**Setting the density of Sr2HfRuO6 (P4/mcc) by variation of biaxial strain in the (001) plane**

Target: density of Sr2HfRuO6 (P4/mcc) equal to 6.71 g/cm³, within 0.02 g/cm³. The biaxial strain in the (001) plane needed is found from PBE calculations in VASP. Runs are possible only at the following settings: -1.2, 0, +1.2 and +2.4 %.

Starting at 0 %, a value of 6.94 g/cm³ is found. The value so far is too high. Since stretching a crystal usually lowers its density, the next setting was taken on the side this indicates: +2.4 %, which gave 6.70 g/cm³. This meets the target of 6.71 g/cm³ within the tolerance. No further runs were made. Interpolation between the runs puts the exact value of 6.71 g/cm³ at about +2.30 %.